# Choosing the share of Zn replaced by Cd for a target formation energy in MgZn3O4 (Amm2)

The task is to find the share of Zn replaced by Cd at which the formation energy of MgZn3O4 (Amm2) reaches -1.7948 eV/atom, within 0.0200 eV/atom. We answer this with r2SCAN calculations in VASP 6.6.1. Calculations are limited to this set: 0, 33.3, 66.7 and 100 %.

Our starting point is 100 %, with a result of -1.5699 eV/atom.

The first run, at the outermost setting, gave a value that is too high. With that, the search can only move in one direction. Next comes 33.3 %, with a result of -1.8016 eV/atom. This is within the tolerance of the target, so the search stops here.